At what pressure does LaGaO3 (cubic perovskite) have a volume per atom of 11.844 Å³, within 0.020 Å³? Calculations with MACE-MPA-0 in MACE 0.3.16 answer this. Runs exist for 0, 2, 4 and 6 GPa only.

The first run, at 0 GPa, gives 11.971 Å³.

At this point the value is too high. From physics, pressure lowers the volume per atom, so 4 GPa comes next, with a result of 11.731 Å³.

The last two runs, joined by a straight line, point to roughly 2.1 GPa. 2 GPa is the closest setting available and yields 11.847 Å³.

Here the result is close enough to 11.844 Å³ to fall within the tolerance, which ends the search.